Using r2SCAN in the unnamed code, we look for the pressure at which AgInTe2 (I-42d) reaches a band gap of 0.60 eV, allowing 0.01 eV either way. The available settings are 0, 0.5, 1, 1.5 and 2 GPa, and no others can be run.

Our first run is at 2 GPa, with a result of 0.65 eV.

With the first run at one end of the range and its value too high, the remaining choices all lie on one side. Running 1 GPa gives 0.60 eV.

This falls inside the tolerance, so the search is finished.